At which biaxial strain in the (001) plane does Ti3Sn (Cu3Au type) attain an in-plane stress of -0.3 GPa, within 0.1 GPa? The question was addressed by a series of PBEsol calculations in the unnamed plane-wave code. The runs are restricted to the settings -1.6, -0.8, +0.8 and +1.6 %.

Starting at +1.6 % gave 0.3 GPa. Because more stretching needs more tensile stress, a result that is too high indicates on which side the next setting lies. -0.8 % was therefore run, giving -0.3 GPa. The target of -0.3 GPa is thereby met within the tolerance, and the search was stopped.